Among 10 crystals that contain aluminium, a crystal with a formation energy of -2.722 eV/atom, within 0.100 eV/atom, is sought. The candidates are calculated individually with MACE-MPA-0 in MACE 0.3.16.

Earlier calculations provide the volume per atom for every candidate, as given in the following table.

\begin{tabular}{lr}
\hline
candidate & volume per atom (Å³) \\
\hline
Sc6TiAlN8 (Fm-3m) & 10.86 \\
AlGa2P3 (I-4m2) & 20.84 \\
TaAl2Ni (Heusler) & 14.21 \\
Ti2AlCu (I4/mmm) & 15.37 \\
NbAlSi2O8 (I-4m2) & 10.07 \\
AlNiWMo (F-43m) & 14.07 \\
AlCo2Ru (Heusler) & 12.51 \\
Sc2Zn2AlGaO8 (Pm) & 11.42 \\
Al8As7P (Cm) & 23.02 \\
BaAl2SnO6 (P4/mmm) & 11.34 \\
\hline
\end{tabular}

In earlier results for crystals that contain aluminium, the volume per atom and the formation energy mostly rise together, so that a larger volume per atom tends to accompany a higher formation energy. This informs the choice of candidate.

The first result, for BaAl2SnO6, is -2.367 eV/atom. Being too high, the last result points to a smaller volume per atom. NbAlSi2O8, with 10.07 Å³, is calculated next and gives -2.763 eV/atom. This crystal therefore meets the requirement, and the search concludes after two runs.